Matching a target volume per atom within crystals of three elements

This report follows a search among 9 crystals of three elements. The target is a volume per atom of 24.531 Å³ within 0.900 Å³, and we calculate each candidate with mBEEF in VASP. The following table gives the known mean atomic mass for each candidate.

| candidate | mean atomic mass (u) |
|---|---|
| Mg2Sc6O (Fm-3m) | 37.15 |
| MgCdTe2 (Pmc2_1) | 97.98 |
| HfTaO4 (P-42_1m) | 70.57 |
| GaAlAs2 (P-4m2) | 61.64 |
| Mg3FeO4 (Pm-3m) | 24.09 |
| Al2CdTe4 (P-42m) | 96.68 |
| Cu3AsS4 (P-43m) | 49.23 |
| SrTiO3 (cubic perovskite) | 36.70 |
| Sr2MgS3 (P-3m1) | 49.29 |

For crystals of three elements, earlier results show that the volume per atom mostly rises with the mean atomic mass, with a higher mean atomic mass giving a larger volume per atom. This steers the search.

For Mg2Sc6O, the first candidate, we get 21.166 Å³.

The result is too low, so we move to a crystal with a higher mean atomic mass: Sr2MgS3, with 49.29 u. It gives 24.227 Å³.

This crystal is the one the search looks for, so it ends here.